### Which of the crystals of space group R3m has the wanted effective electron mass?

We search 14 crystals of space group R3m for an effective electron mass of 0.10 mₑ, within 0.02 mₑ, calculating one candidate after another with PBE as implemented in VASP.

The table below summarizes what earlier calculations give for the band gap of each candidate.

| candidate | band gap (eV) |
|---|---|
| Na3LiBr3Cl | 4.3 |
| Hf2Si3C5 | 0.8 |
| Al2Ga5As5P2 | 0.7 |
| Sc3AlInN5 | 0.9 |
| Sc3AlGaN5 | 0.7 |
| GaAlN2 | 2.5 |
| Zn4Te2SeS | 0.4 |
| ZnPb3Se3S | 0.9 |
| ZnAlTlO4 | 0.8 |
| AlIn4P5 | 0.8 |
| MgZn2CdO4 | 0.5 |
| Li4CuAgP2 | 0.7 |
| Si3SnC4 | 0.6 |
| CaMg2HgS4 | 1.3 |

Looking at earlier results for crystals of space group R3m, a larger band gap usually comes with a larger effective electron mass. The search makes use of this. Starting with ZnPb3Se3S, the calculation gives 0.32 mₑ. Too high, so a smaller band gap is called for. The next choice is Zn4Te2SeS, at 0.4 eV, and it yields 0.09 mₑ. So this crystal is the one sought, found in two runs.